## A search over pressure for the wanted linear thermal expansion coefficient at 300 K of ZnTe (zinc blende)

The goal is a linear thermal expansion coefficient at 300 K of 7.88 ×10⁻⁶/K for ZnTe (zinc blende), within 0.09 ×10⁻⁶/K. We look for the pressure that gives it. The runs use PBEsol in VASP. The catch is that runs exist for 0, 0.5, 1, 1.5 and 2 GPa and for nothing in between.

At 1.5 GPa, the first run gives 6.47 ×10⁻⁶/K. Too low. With only one point, the direction is unclear. A second run at 0.5 GPa gives 7.37 ×10⁻⁶/K. Use the last two points for a linear estimate. That gives about −0.07 GPa. The available setting nearest to it is 0 GPa, with 7.84 ×10⁻⁶/K. That is close enough to the target. The search took three runs.